This section looks for the share of Si replaced by Ge that gives SnSiO4 (P2) a lattice parameter a of 5.993 Å, within 0.008 Å. All runs use MACE-MPA-0 in MACE 0.3.16. Calculations are available only at 0, 33.3, 66.7 and 100 %.

Run 1 is at 0 % and gives 5.830 Å. A value that is too low came from the first run. That run used a setting at the end of the range. The remaining candidates all lie on one side. 66.7 % comes next. The result is 5.963 Å.

The change was in the right direction but too small. So the search moves on to 100 %. The value there is 5.995 Å. This is within the tolerance. The search ends here. Interpolation between the runs puts exactly 5.993 Å at about 97.9 %.